# Screening crystals that contain silicon by minimum optical phonon frequency

Task: among 10 crystals that contain silicon, find one with a minimum optical phonon frequency of 81 cm⁻¹, within 5 cm⁻¹. I compute one candidate at a time, using PBEsol in Quantum ESPRESSO.

Each candidate's volume per atom, taken from earlier calculations, is shown below.

```
candidate	volume per atom (Å³)
NbWSi4 (P4/mmm)	13.86
BaMg2Si2 (I4/mmm)	23.24
WSi2 (P6_222)	13.30
MnAlCoSi (F-43m)	10.87
VSiGe (I4mm)	13.37
YRh2Si2 (I4/mmm)	15.97
SiGe (R3m)	21.25
YSi2 (P6/mmm)	18.59
ZrPd2Si2 (I4/mmm)	15.56
NiPtSiGe (P4mm)	13.59
```

Previous results for crystals that contain silicon link volume per atom and minimum optical phonon frequency. Those with a larger volume per atom mostly have a lower minimum optical phonon frequency, and I choose on that basis. I begin with VSiGe and get a minimum optical phonon frequency of 220 cm⁻¹. The result is above the target, so the next pick has a larger volume per atom. That is SiGe, with 21.25 Å³, and it gives 83 cm⁻¹. That is the crystal sought. I needed two runs to find it.